CsBr (rock salt): setting the volume per atom by way of the biaxial strain in the (001) plane

We want the biaxial strain in the (001) plane at which CsBr (rock salt) has a volume per atom of 49.38 Å³, give or take 0.20 Å³. To find it we run PBE calculations with GPAW. What we have to work with is a fixed set of settings, namely -4.5, -3, -1.5 and 0 %.

First we try 0 %. That gives 50.52 Å³. The value so far is too high, and since stretching a crystal usually gives it more volume, the next setting to try is −3 %, which gives 48.02 Å³.

A straight line through the last two runs reaches the target at about −1.4 %. The nearest setting we can use is −1.5 %, and it gives 49.26 Å³. This lands close enough to 49.38 Å³, so we are done after three runs.

Putting it all in one place, the table shows the runs from above in the same order as they were carried out.

```
strain (%)	volume per atom (Å³)
0	50.52
-3	48.02
-1.5	49.26
```